The question is at which number of layers the electron affinity of GeSe (Pnma) reaches 3.192 eV, within 0.020 eV. We answer it with HSE06@PBE calculations in GPAW 26.7.0. We took the structures as relaxed with rev-vdW-DF2 and then ran the calculations on them. The set of possible runs is limited to 1, 2, 3 and 4 layers.

Our first setting is 4 layers, and it gives 3.498 eV. So the opening run was at the edge of the range, and it gave too high a value. There is no room to go further out, which means every remaining candidate is on one side. We take 2 layers next and get 3.366 eV. We moved in the right direction but fell short, so the next run is further on, at 1 layer, giving 3.188 eV. That is within the tolerance, so the search ends here, after three runs.